## Films that contain molybdenum: search by surface energy

We search 14 films that contain molybdenum for a surface energy of 2.495 J/m² within 0.070 J/m², running MACE-MPA-0 in MACE for one candidate after another.

Earlier calculations give the following values of mean nearest-neighbour distance for the candidates.

| candidate | crystal structure | film | mean nearest-neighbour distance (Å) |
|---|---|---|---|
| WMoSi4(100) | C2/m | 15.8 Å | 2.579 |
| TiCoMo(010) | Ima2 | 5.8 Å | 2.427 |
| W3MoSi8(010) | Cmmm | 7.8 Å | 2.561 |
| VCo2MoSi2(100) | Pmn2_1 | 3.5 Å | 2.344 |
| WMoGe2(10-10) | P-3m1 | 8.2 Å | 2.546 |
| WMo2Si6(001) | Immm | 19.2 Å | 2.579 |
| ZrMoN2(11-20) | P-6m2 | 9.0 Å | 2.129 |
| Ta2CoMo(110) | Heusler | 8.9 Å | 2.647 |
| MoP(11-20) | WC type | 8.1 Å | 2.399 |
| TaWMo(11-20) | P3m1 | 6.8 Å | 2.728 |
| NbWMo(010) | Fmm2 | 6.8 Å | 2.720 |
| Mo2AsP(100) | Pmn2_1 | 6.6 Å | 2.412 |
| WMo5(100) | P2/m | 10.9 Å | 2.642 |
| MoP4(001) | C2/c | 5.5 Å | 2.231 |

In earlier results for films that contain molybdenum, the surface energy is mostly higher where the mean nearest-neighbour distance is larger. The search relies on this within these crystals.

For NbWMo(010), the first candidate, the calculated surface energy is 2.763 J/m². Above the target, so the search turns to a smaller mean nearest-neighbour distance. WMo5(100), at 2.642 Å, yields 3.251 J/m². For WMo5(100), the result moved the wrong way. The mean nearest-neighbour distance is evidently not the only factor. Since the value is too high, we choose TiCoMo(010), whose mean nearest-neighbour distance is smaller at 2.427 Å. The result is 2.515 J/m². The search therefore ends here, with this crystal as the one sought.